**The strain along [001] under uniaxial stress required for a set mean nearest-neighbour distance in Ga3Sb2As (I-4m2)**

We seek the strain along [001] under uniaxial stress at which Ga3Sb2As (I-4m2) has a mean nearest-neighbour distance of 2.5595 Å, to within 0.0006 Å. The mean nearest-neighbour distance is calculated with PBEsol using VASP 6.6.1. Consider only -2.4, -1.2, 0, +1.2 and +2.4 %, since runs at any other setting are not possible here.

The run at 0 % returns 2.5652 Å.
The current result is too high. It is known that stretching a crystal usually moves its atoms apart. The search therefore moves to -2.4 %, which gives 2.5598 Å.
This meets the target of 2.5595 Å within the tolerance. The search ends after two runs.